### Matching a prescribed minimum direct gap within a set of crystals of three elements

One at a time, 10 crystals of three elements are calculated with WC in FLEUR until one gives a minimum direct gap of 1.72 eV within 0.08 eV. Geometry relaxation had been carried out with PBEsol before these calculations. Known values of mean atomic mass for all candidates are given in the following table.

| candidate | structure | mean atomic mass (u) |
|---|---|---|
| Tl2BrF | P4/mmm | 126.9 |
| NbAlO4 | Pnc2 | 30.6 |
| AlInAs2 | P-4m2 | 72.9 |
| KNbO2 | P6_3/mmc | 41.0 |
| SnSiO4 | I4_1/amd | 35.1 |
| Y2GaN3 | I4/mmm | 48.3 |
| GaAlAs2 | Pmn2_1 | 61.6 |
| GaInO3 | R3c | 46.5 |
| Hf3SnO8 | P-4m2 | 65.2 |
| GaInO3 | R32 | 46.5 |

Earlier results for crystals of three elements indicate that those with a higher mean atomic mass mostly have a smaller minimum direct gap, which is used to guide the search.

The first candidate, AlInAs2, gives a minimum direct gap of 0.59 eV. Since the value is too low, SnSiO4 is tried next, having a lower mean atomic mass of 35.1 u. It yields 2.23 eV. A higher mean atomic mass is needed, and GaInO3 (R3c) (46.5 u) is calculated next, returning 1.74 eV. This identifies the crystal sought, which concludes the search.